Searching crystals that contain tin for a chosen formation energy

This page tracks a search among 11 crystals that contain tin. The goal is a formation energy of 0.4132 eV/atom, give or take 0.0200 eV/atom. Candidates are calculated one by one with PET-OMat-S in UPET 0.3.1.

For each candidate, the mean nearest-neighbour distance is known from earlier calculations. The table lists these values.

```
candidate           structure  mean nearest-neighbour distance (Å)
Mg2InSn                  Cmmm                                3.192
NiRe2Sn                  Ama2                                2.579
NbSn2                    Fddd                                2.903
CoCu2Au3Sn6             P-3m1                                2.672
GeSnPb3                    Cm                                2.803
Ni2CuAg3Sn2                Pm                                2.705
Zn2Ni3Sn2                C2/m                                2.501
KSnH3        cubic perovskite                                2.366
SiSnC2                 P6_3mc                                1.967
CdAg2SnTe3S                Cm                                2.644
VInSnC                   P3m1                                2.158
```

The choice is guided by earlier results for crystals that contain tin. They show that a larger mean nearest-neighbour distance mostly comes with a lower formation energy.

The search begins with CoCu2Au3Sn6, which gives -0.1038 eV/atom. This is too low. So we pick a crystal with a smaller mean nearest-neighbour distance: SiSnC2, at 1.967 Å. It gives 0.4089 eV/atom. This crystal matches the target within the tolerance. The search is done.